WC (P-6m2): finding the isotropic strain that gives a chosen shortest interatomic distance

For WC (P-6m2) I wanted the isotropic strain at which the shortest interatomic distance reaches 2.239 Å, within 0.003 Å. I searched for it with r2SCAN calculations in the unnamed plane-wave code. Runs can be done at -3.88, -3.67, -0.89, -0.59, -0.52, 0, +1.33, +1.75, +2.09, +2.58 and +5.47 % and at no other setting.

My first run was at +2.58 %. It gave 2.257 Å. The value so far is too high. Since stretching the lattice lengthens the bonds, I moved to +1.33 %, which gave 2.229 Å. The last two runs put the target at about +1.776 % on a straight line. At +1.75 %, the nearest available setting, I got 2.238 Å. Since this lies within the tolerance, no further runs were needed. The search took three runs in total.